Choosing the share of As replaced by P at which Ga3CuAs2Te2 (P-4m2) attains a required volume per atom

We want the share of As replaced by P at which Ga3CuAs2Te2 (P-4m2) has a volume per atom of 23.7 Å³, within 0.1 Å³. To find it, runs are made with HSE06 in VASP. A run may be requested at 0, 25, 50, 75 and 100 %, but not at any other setting.

The first run, at 75 %, gives 24.0 Å³. The result exceeds the target, but it does not tell us which way to go. A second run at 50 % gives 24.4 Å³.

From the last two runs, a linear estimate places the target near 94 %. The run at 100 %, the nearest available, yields 23.7 Å³. This is within the tolerance of the target, and the search is complete.